### The share of In replaced by Al that gives In2O3 (R-3c) a chosen formation energy

The target is a formation energy of -1.713 eV/atom for In2O3 (R-3c), within 0.070 eV/atom. The setting to vary is share of In replaced by Al. Each run uses MACE-MPA-0 in MACE. The settings at which a calculation may be performed are restricted to 0, 25, 50, 75 and 100 %.

The first result is -2.038 eV/atom. It comes from the run at 25 %. The value is below the target. The direction is not yet known. A second run at 50 % gives -2.391 eV/atom. The last two runs give a straight line. That line hits the target at roughly 2 %. So the next run is at 0 %. It yields -1.724 eV/atom. The target is met within the tolerance. That ends the search after three runs.